## Adjustment of biaxial strain in the (001) plane to reach a prescribed volume per atom for BaSr3Si4N8 (Cm)

Sought is the biaxial strain in the (001) plane at which BaSr3Si4N8 (Cm) has a volume per atom of 13.918 Å³, within 0.060 Å³. Calculations with PBEsol in VASP are used. Results can be obtained at -1.5, 0, +1.5 and +3 % and at no intermediate or additional settings.

Starting at 0 %, the result is 14.028 Å³.

It is known that stretching a crystal usually gives it more volume. With the current value too high, -1.5 % was therefore chosen next, and 13.724 Å³ was obtained. The target of 13.918 Å³ is bracketed by the adjacent settings -1.5 % and 0 %, neither of which is close enough. The best available result is therefore 14.028 Å³, from 0 %. A straight line between the two results reaches 13.918 Å³ at approximately -0.5 %.